The goal is a volume per atom of 25.518 Å³ for SnPbSeS (R3m), give or take 0.060 Å³. The question is what pressure gets there. We use PBEsol calculations in VASP to find out. Runs were possible at a fixed set of settings only. These were 0, 1, 2 and 3 GPa.

At 0 GPa, the calculation gives 25.978 Å³. The search tries 2 GPa next and gets 25.141 Å³. The reason for this choice is simple. The value was too high, and pressure lowers the volume per atom. Draw a straight line through the last two points. It reaches the target near 1.1 GPa. At 1 GPa, the nearest option, the result is 25.542 Å³. This is close enough to the target of 25.518 Å³. The search stops after three runs.